Using PBE in CP2K 2026.2, we searched for the strain along [001] under uniaxial stress at which the minimum direct gap of ZnCdSeS (Pmm2) came to 0.854 eV, within 0.004 eV. Calculations could be done only for the settings -1.6, -0.8, 0, +0.8 and +1.6 %, and no values between or beyond these were available.

The search began at 0 %, with a result of 0.835 eV. The value was below the target. Since one run could not show the direction, a second run was made at +0.8 %, which gave 0.813 eV.

A linear estimate from the last two runs put the target at about -0.69 %. The closest setting available was -0.8 %, and the run there gave 0.854 eV. This was within the tolerance of the target, so the search ended.